Target band gap among crystals that contain rubidium

The aim is to find, among 14 crystals that contain rubidium, one with a band gap of 0.410 eV (tolerance 0.100 eV). Candidates are calculated one by one using PBEsol in VASP.

Earlier calculations give the following values of formation energy for the candidates:

| candidate | formation energy (eV/atom) |
|---|---|
| Rb2TlBiCl6 (Fm-3m) | -1.3988 |
| CsRbGe2Cl6 (Pm) | -1.3639 |
| RbZnH2I3O (Cc) | -1.1192 |
| RbLiSe (P4/nmm) | -1.2004 |
| Rb2TlSbCl6 (Fm-3m) | -1.3573 |
| Rb4Au7Sn2 (R-3m) | -0.2896 |
| CsRb6Na5O12 (Pmm2) | -1.0314 |
| RbGdSe2 (R-3m) | -1.7476 |
| RbCd6Au4 (P-6m2) | -0.1692 |
| RbYS2 (R-3m) | -1.9107 |
| Cs5Rb6NaO12 (Pmm2) | -1.0804 |
| RbCaInP2 (P-4m2) | -0.5322 |
| Rb3Bi2 (C2/c) | -0.3221 |
| Rb3Cr2Cl9 (P6_3/mmc) | -1.5761 |

Earlier work on crystals that contain rubidium suggests that their formation energies and band gaps mostly move in opposite directions, a higher formation energy going with a smaller band gap. That guided the selection here. A first calculation for RbYS2 returns 2.152 eV. As the result exceeds the target, the next candidate has a higher formation energy. CsRb6Na5O12 (-1.0314 eV/atom) yields 1.458 eV. Too high. Moving to a higher formation energy, the search takes RbCaInP2, at -0.5322 eV/atom, which returns 0.815 eV. Draw a straight line through the last two results. It reaches the target near a formation energy of -0.2178 eV/atom. The closest remaining candidate is RbCd6Au4 (-0.1692 eV/atom), and it gives 0.000 eV. Taking the last two results as points on a straight line places the target at a formation energy near -0.3518 eV/atom. With -0.3221 eV/atom, Rb3Bi2 is the nearest remaining candidate. It gives 0.000 eV. The search was closed at this point. Its rule, together with the values found so far, narrows the formation energy of the crystal sought to between -0.5322 eV/atom and -0.3221 eV/atom. None of the candidates still untried lies within that range, and the closest result remains RbCaInP2's, at 0.815 eV.